We want the effective hole mass of Al5InTe3Se3 (single layer) to equal 2.445 mₑ, within 0.060 mₑ. The setting we vary is the biaxial strain in its plane. Each run is an r2SCAN calculation in VASP 6.6.1. Keep in mind that only a few settings are available. They are 0, +1, +2 and +4 %.

At 0 %, the first calculation yields 2.173 mₑ.

A result that is too low at the outermost setting leaves only one direction open. The subsequent run therefore used +1 %, for which the value was 2.208 mₑ.

The last step went the right way. It did not go far enough. So we continue to +2 %, which gives 2.304 mₑ.

A straight line through the two latest points crosses the target at roughly +3.5 %. So we go to +4 %, the nearest setting. This gives 2.625 mₑ.

We are left with two neighbouring settings, +2 % and +4 %. Their results enclose the target, 2.445 mₑ. Still, neither is close enough. The best we have is +2 %, which gives 2.304 mₑ. A linear estimate puts the target at about +2.9 %.